# Crystals of space group Cm that contain tin: search for a set Debye temperature

The aim was to find which of 11 crystals of space group Cm that contain tin had a Debye temperature of 262.77 K, within 10.00 K. The Debye temperature was calculated with PET-OMAD-S in UPET, one candidate at a time.

For all candidates, the mean atomic mass had been known in advance:

| candidate | mean atomic mass (u) |
|---|---|
| Ge11Sn3 | 82.50 |
| Ge7Sn3Pb2 | 106.58 |
| Si4GeSnPbC5 | 47.58 |
| Li2HgSnSe3S | 75.27 |
| GeSn2TeSe3 | 96.37 |
| Si9GeSnC | 38.01 |
| Si3GeSn3 | 73.29 |
| Si4SnC5 | 29.11 |
| Si3Ge5SnPb | 77.33 |
| SnPb4Te2Se3 | 143.96 |
| WSiSn | 110.21 |

The choice of candidates followed earlier results for crystals of space group Cm that contain tin, in which a higher mean atomic mass mostly came with a lower Debye temperature.

1. The first candidate, Si3Ge5SnPb, gave a Debye temperature of 275.78 K.
2. The value lay above the target. Ge11Sn3, with a higher mean atomic mass of 82.50 u, was calculated next and gave 267.09 K.

The result matched the target of 262.77 K within the tolerance, so this crystal was the one sought.